In this exercise we ask at which biaxial strain in the (001) plane the strain normal to the plane of Zr4HfTi3Si8 (Pm) reaches 0.806 %, within 0.080 %. We answer the question with PBE calculations in VASP 6.6.1. For this task, the runs have been set up at -1.5, -0.75, +0.75 and +1.5 % and at no other settings.

We begin with a run at +1.5 %, which gives −0.796 %. Our current result is too low, and we know that a crystal that is stretched in a plane usually gets thinner across it. This tells us which side of the range to search, and the next run, with −0.75 %, gives 0.395 %.

The linear estimate based on the last two runs is about −1.53 %. Since −1.5 % is the nearest setting we have, we run there and find 0.789 %. That is close enough to the target of 0.806 %, and the search stops after three runs.